**Screening crystals of three elements for a target longitudinal speed of sound**

Using UPET 0.3.1 with PET-OMAD-S, I went through 16 crystals of three elements one at a time to find one with a longitudinal speed of sound of 4.489 km/s, within 0.100 km/s. For each candidate, the volume per atom from earlier calculations is as follows.

```
candidate	structure	volume per atom (Å³)
RbSnI3	cubic perovskite	45.6
RbScSe2	R-3m	26.6
Nb6AlPt	Pm-3	16.9
Y2CdS4	I-42d	23.5
Y3GaN4	P-4m2	16.0
V6SiAs	Pm-3	12.6
TiNbC2	P4/mmm	10.5
LiAlGe	half-Heusler	17.6
HfPtSi	Pnma	15.8
Sn2AsP	P4/mmm	22.1
NiCuSn	I4/mmm	14.4
In2SbAs	Pmn2_1	31.3
Sn4AsP3	Pm-3m	21.5
Ge8TeSe7	C2/m	22.0
Hf2MoN3	P-3m1	10.9
Ca2AsH	P4/mmm	21.2
```

Earlier results for crystals of three elements show that those with a larger volume per atom mostly have a lower longitudinal speed of sound. That guides which candidate to try.

1. Candidate 1 is RbSnI3, with a longitudinal speed of sound of 2.330 km/s.
2. That's too low, so next is a crystal with a smaller volume per atom: RbScSe2, at 26.6 Å³. It gives 4.097 km/s.
3. A straight line through the last two results puts the target at a volume per atom of about 22.4 Å³. Among the remaining candidates, Sn2AsP comes nearest, at 22.1 Å³. It gives 4.367 km/s.
4. A linear estimate from the two most recent results suggests a volume per atom of approximately 20.1 Å³. The nearest remaining candidate is Ca2AsH, with 21.2 Å³, which yields 5.440 km/s.
5. That's too high, so next is a crystal with a larger volume per atom: Ge8TeSe7, at 22.0 Å³. It gives 4.177 km/s.
6. The result is below the target, so the next candidate should have a smaller volume per atom. Sn4AsP3 has 21.5 Å³ and comes out at 4.575 km/s.

This crystal fits the target of 4.489 km/s. The search ends here.